Target: a minimum direct gap of 2.39 eV (within 0.01 eV) for CdAs2O6 (P-31m). The pressure is varied and each setting is calculated with LDA in GPAW. The crystal structures were relaxed beforehand with PBEsol. The answer is limited to the computed settings, which are 0, 1.5, 3 and 6 GPa.

The first run, at 0 GPa, gives 2.26 eV.

A value below the target at the end of the range leaves only one direction open. The run with 3 GPa comes next and gives 2.39 eV. This satisfies the tolerance. No more settings are tried.